Search over biaxial strain in its plane for a target minimum direct gap of InTe (single layer)

This search looked for the biaxial strain in its plane that brought the minimum direct gap of InTe (single layer) to 1.577 eV, within 0.030 eV, using PBE calculations in Quantum ESPRESSO 7.5. The calculations could be set up only at the following settings: -2, -1, 0, +1 and +2 %.

The first calculation was done at 0 % and gave 1.421 eV.

The result lay below the target, and a second point was needed to find the direction. At -1 % the value was 1.598 eV. This met the target within the tolerance. In all, two runs were made.